Which of 12 crystals that contain molybdenum attains a maximum zone-centre phonon frequency without LO shift of 452 cm⁻¹, within a tolerance of 20 cm⁻¹? Candidates are calculated in turn, at the PET-MAD-S 1.6+D3(BJ) level in UPET. The table below lists the volume per atom of each candidate, taken from calculations carried out previously.

```
candidate   structure  volume per atom (Å³)
MoTeS             R3m                20.721
W2Mo2TeSe7       P3m1                21.296
W2MoSe2S4          Cm                18.730
CdMoTeO6      P-42_1m                13.835
Mo4TeSe4S3         Cm                20.190
MoAsF             R3m                16.230
WMoO4           P-6m2                11.602
MoTeSe           C2/m                23.146
WMoSe4          P-6m2                20.764
WMoS4           P-6m2                17.902
WMoTe4          P-6m2                25.722
WMoTe2Se2      Pmn2_1                23.279
```

In earlier results for crystals that contain molybdenum, the volumes per atom and maximum zone-centre phonon frequencies without LO shift have mostly moved in opposite directions, a larger volume per atom usually meaning a lower maximum zone-centre phonon frequency without LO shift. The selection follows this pattern.

We begin with WMoO4, which gives 786 cm⁻¹. The next candidate, W2MoSe2S4, has a larger volume per atom, namely 18.730 Å³, since the last result was too high. Its value is 422 cm⁻¹. Of the candidates not yet calculated, WMoS4, with a volume per atom of 17.902 Å³, lies nearest to the linear estimate of 18.143 Å³. It gives 442 cm⁻¹. The result agrees with the target of 452 cm⁻¹ to within the tolerance, so this crystal is the one required.